Calculations with PBEsol in GPAW were used to find the biaxial strain in the (111) plane giving ZrCu (CsCl type) a density of 7.596 g/cm³, within 0.020 g/cm³. No runs were possible between or beyond the listed settings, which were -2, -1, 0, +1 and +2 %.

The first run, at 0 %, gave 7.663 g/cm³. The result up to this point was too high, and stretching a crystal usually lowers its density. The search therefore went on with +1 %, which gave 7.584 g/cm³. With this the target was reached within the tolerance. The search took two runs in total.